**Which strain along [010] under uniaxial stress brings SnPbSeS (Pm) to the wanted band gap**

The question was at which strain along [010] under uniaxial stress the band gap of SnPbSeS (Pm) reaches 0.611 eV, within 0.002 eV. I answered it with rev-vdW-DF2 calculations in VASP 6.6.1. For the setting itself, the options are limited to -2.25, -1.5, -0.75 and 0 %.

First I tried 0 % and got 0.618 eV.

After the first result came back too high at an end of the range, the search could only go one way. -0.75 % was next in line and returned 0.612 eV.

That meets the target: at -0.75 %, the value is 0.612 eV. It took two runs.